In this exercise, the effective hole mass of 15 crystals that contain sulfur is calculated candidate by candidate with PBE in GPAW, until one is found at 3.4 mₑ within 0.1 mₑ. The geometries were not optimized anew: they had been relaxed beforehand with PBEsol.

Earlier calculations provide the band gap for every candidate. These values are collected below.

```
candidate,structure,band gap (eV)
AlGaAg2S4,I-4,1.48
FeSeS,Pmn2_1,0.63
Pb6TeS5,P3m1,0.70
ZnS,wurtzite,2.29
Mg3Zn6Cd3Se8S4,Cm,1.25
Zn2CdHgS4,P3m1,0.82
BeHgS2,R3m,0.97
Na2SO4,Cmcm,5.22
MgSiS3,Cc,2.82
KMnAgS2,I-4m2,0.71
Zn6Be2TeSeS6,Pm,1.03
CdHgS2,Pmn2_1,0.37
Na5InSe2S2,P2_1,1.80
MgS,rock salt,2.82
Bi3SbTe3S3,Cm,0.70
```

For crystals that contain sulfur, earlier results indicate that the effective hole mass is mostly larger where the band gap is larger. The choice of candidate is guided accordingly. The first candidate is CdHgS2. Its effective hole mass comes out as 0.2 mₑ. The value lies below the target, which points to a crystal with a larger band gap. For Na2SO4, with 5.22 eV, the result is 3.5 mₑ. The result matches the target of 3.4 mₑ within the tolerance, so this is the crystal we were looking for.